### Which of the crystals of space group P4/mmm has the Debye temperature we want

To find, among 10 crystals of space group P4/mmm, the one with a Debye temperature of 452.9 K, within 10.0 K, I calculated the candidates one by one using PET-OMat-S in UPET 0.3.1.

The following table gives the mean nearest-neighbour distance of all the candidates, as found in earlier calculations.

| candidate | mean nearest-neighbour distance (Å) |
|---|---|
| TaCo2Ag | 2.627 |
| Co2RhW | 2.601 |
| HfAlPd6 | 2.766 |
| K2NbSbO6 | 2.185 |
| GaTlSeS | 2.790 |
| LaAl2BiO6 | 2.054 |
| NiPd | 2.627 |
| MnZn2Au | 2.688 |
| LaGa5Ir | 2.748 |
| NaNbSO2 | 2.258 |

Earlier results for crystals of space group P4/mmm show that those with a larger mean nearest-neighbour distance mostly have a lower Debye temperature, and I used this to guide the choice.

1. My first choice was MnZn2Au, and its Debye temperature turned out to be 255.2 K.
2. That is too low, so next I took a crystal with a smaller mean nearest-neighbour distance: NaNbSO2, whose mean nearest-neighbour distance is 2.258 Å. It gave 585.5 K.
3. To bring the value down, the next candidate needed a larger mean nearest-neighbour distance, so I took TaCo2Ag (2.627 Å), which gave 380.6 K.
4. The value fell short, so I went on to Co2RhW, whose mean nearest-neighbour distance of 2.601 Å is smaller. It came out at 454.2 K.

That matches 452.9 K, so this crystal is the one the search was after.